There are 10 films with (11-20) faces that contain carbon to choose from. We want one with a work function of 3.337 eV, give or take 0.060 eV. Each candidate is calculated in turn with PBEsol in VASP. Earlier calculations give the mean nearest-neighbour distance of each candidate. The table lists them.

```
candidate	crystal structure	film	mean nearest-neighbour distance (Å)
SiC7(11-20)	P3m1	5.3 Å	1.435
ZrHfCN(11-20)	R3m	4.9 Å	2.184
ZrWC(11-20)	P3m1	7.8 Å	2.105
SiC2(11-20)	P-3m1	8.7 Å	1.606
GePb2C(11-20)	R3m	6.6 Å	2.251
Nb2C(11-20)	CdI2 type	6.2 Å	2.098
TaSiC2(11-20)	P6_3mc	6.4 Å	1.886
Si3C(11-20)	R3m	4.9 Å	1.979
Zr2SnC(11-20)	P6_3/mmc	5.0 Å	2.382
Ta3V2C5(11-20)	–	8 Å, V at the surface	2.078
```

A rule of thumb guides the next pick. In earlier results for films with (11-20) faces that contain carbon, those with a larger mean nearest-neighbour distance mostly have a smaller work function.

First up is TaSiC2(11-20), with a work function of 4.022 eV. That is too high. So the next crystal should have a larger mean nearest-neighbour distance. We pick ZrHfCN(11-20), with 2.184 Å. It gives 3.438 eV. A linear estimate points to a mean nearest-neighbour distance near 2.236 Å. The nearest remaining candidate is GePb2C(11-20), with 2.251 Å. Its result is 4.110 eV. The rule of thumb fails for GePb2C(11-20). Its result lies further off. Clearly the mean nearest-neighbour distance is not the only factor, so the search goes on. To bring the value down, we need a larger mean nearest-neighbour distance. Zr2SnC(11-20) has 2.382 Å and gives 3.339 eV. So the search has found its crystal. It took four runs.